**Screening of crystals of space group P6/mmm for mean nearest-neighbour distance**

Calculations with PBE in VASP are used to search 10 crystals of space group P6/mmm for a mean nearest-neighbour distance of 2.693 Å, within 0.030 Å. One candidate is calculated at a time.

The mean atomic masses of the candidates are known beforehand and are tabulated below.

```
candidate,mean atomic mass (u)
YV6Sn6,85
Cs2Zn3N2O,63
TaGa2,107
AlC6,14
Cs2Mg3SeN2,56
LuCo6Ge6,74
HfFe6Ge6,73
Al,27
HfCo3B2,63
MgBi2,147
```

Among crystals of space group P6/mmm, a higher mean atomic mass has in earlier results mostly gone with a larger mean nearest-neighbour distance. The choice of candidates is guided accordingly. Starting with AlC6, the calculation yields a mean nearest-neighbour distance of 1.722 Å. To raise the result, the next crystal has a higher mean atomic mass: TaGa2, at 107 u. Its calculation gives 2.665 Å. This is the crystal that was sought, and the search ends.